Matching a required change in volume per atom across selenium-doped crystals

Using r2SCAN+D3(BJ)-ATM in the unnamed plane-wave code, we calculated the change in volume per atom for one candidate at a time in order to find which of 16 selenium-doped crystals reaches −0.99 % within 0.20 %. For reference, the previously calculated distance to the site's neighbours of each candidate is given in the table.

\begin{tabular}{lrrr}
\hline
candidate & crystal structure & defect & mean distance to neighbours (Å) \\
\hline
LaBiTe2O & P4/nmm & Se-doped, cell of 30 atoms & 2.647 \\
Bi2Te3 & R-3m & Se-doped, cell of 35 atoms & 3.162 \\
Si2N2O & Cmc2\_1 & Se-doped, cell of 60 atoms & 2.208 \\
Ga6In2Sb3As5 & P3m1 & Se-doped, cell of 48 atoms & 2.651 \\
Ta2O5 & Cmmm & Se-doped, cell of 42 atoms & 2.573 \\
Al2GaAs2P & Cm & Se-doped, cell of 36 atoms & 2.529 \\
Cu3PS4 & Pmn2\_1 & Se-doped, cell of 32 atoms & 2.346 \\
Ca2Ta2O7 & Fd-3m & Se-doped, cell of 44 atoms & 2.420 \\
ZnSnO3 & R-3 & Se-doped, cell of 40 atoms & 2.475 \\
Bi3Te2S & P-3m1 & Se-doped, cell of 48 atoms & 2.889 \\
ZrN & rock salt & Se-doped, cell of 54 atoms & 2.542 \\
SrTiO3 & I4/mcm & Se-doped, cell of 40 atoms & 2.335 \\
Y2O3 & Ia-3 & Se-doped, cell of 40 atoms & 2.674 \\
Al2Ga2As3P & P-4m2 & Se-doped, cell of 32 atoms & 2.538 \\
Mg2PN3 & Cmc2\_1 & Se-doped, cell of 36 atoms & 2.222 \\
ZnCdHgS3 & Cm & Se-doped, cell of 36 atoms & 2.615 \\
\hline
\end{tabular}

The selection relied on a trend seen in earlier results for selenium-doped crystals, in which a larger distance to the site's neighbours usually accompanies a smaller change in volume per atom. Se-doped ZrN was calculated first, with a change in volume per atom of 2.45 %. To lower the value, a candidate with a larger distance to the site's neighbours was selected. Se-doped Bi3Te2S, with 2.889 Å, gave −0.58 %. Since the value was too high, Se-doped Bi2Te3 was calculated next, its distance to the site's neighbours of 3.162 Å being larger. The result was −0.80 %. This crystal thus satisfies the target of −0.99 % and concludes the search.